Which of 12 crystals that contain sulfur has a band gap of 2.8 eV, within 0.1 eV? Candidates are calculated one at a time with HSE06@PBE in GPAW. Before these calculations, the structures were relaxed with PBE.

For all candidates, the mean atomic mass is known in advance, as listed below.

```
candidate             mean atomic mass (u)
ZrHfS4 (P4/nbm)                       66.3
HfSiGeS6 (P2)                         52.4
CaZn3S4 (Amm2)                        45.6
CdS (zinc blende)                     72.2
LiPS3 (C2/m)                          26.8
TlPt2S3 (P-3m1)                      115.1
RbLuSO (R3m)                          77.1
K4SeS4 (P-43m)                        40.4
GaAuS3 (C2/c)                         72.6
Cd3Se2S (Cc)                          87.9
Zn3Cd3TeSe3S2 (P31m)                  80.2
Ba2ZrS4 (I4/mmm)                      70.6
```

Earlier results for crystals that contain sulfur show that those with a higher mean atomic mass mostly have a smaller band gap. This guides the choice among the candidates.

Candidate 1 is CdS. Its band gap is 1.9 eV.

The value lies below the target. The next choice is K4SeS4, with a lower mean atomic mass of 40.4 u. It gives 1.8 eV.

The rule of thumb fails for K4SeS4, whose result moved away from the target. The mean atomic mass does not account for everything. Since the value is too low, LiPS3 is taken next for its lower mean atomic mass of 26.8 u. The result is 2.8 eV.

The crystal therefore meets the target. No further candidates were examined.